For ZrNiSi2 (Pmn2_1), the thickness of a film with (100) faces is varied until the surface energy comes to 1.366 J/m², within 0.004 J/m². The calculations use PBE in CP2K 2026.2. Only the settings 3.8, 5.8, 7.7 and 9.6 Å are available for runs.

Starting at 3.8 Å gives 1.485 J/m².

Because the first run sat at the edge of the range and its value was too high, the search can only move in one direction. 5.8 Å is next and yields 1.435 J/m².

Still short of the target in the same direction, so the next run is at 7.7 Å. It gives 1.364 J/m².

This matches the target within tolerance. Three runs in total.